We look for the pressure at which the lattice parameter c of Ni2Pt3Si3Ge2 (Cmmm) reaches 2.6832 Å within 0.0020 Å, and answer this with PBE+D3(BJ) calculations in GPAW. The available settings are 0, 4, 8 and 16 GPa, and no others.

We start at 0 GPa and obtain 2.6989 Å. The value so far is too high. Since pressure usually shortens the lattice parameters, the next run moves to 4 GPa, which gives 2.6835 Å. The result meets the target within the tolerance, and the search stops after two runs.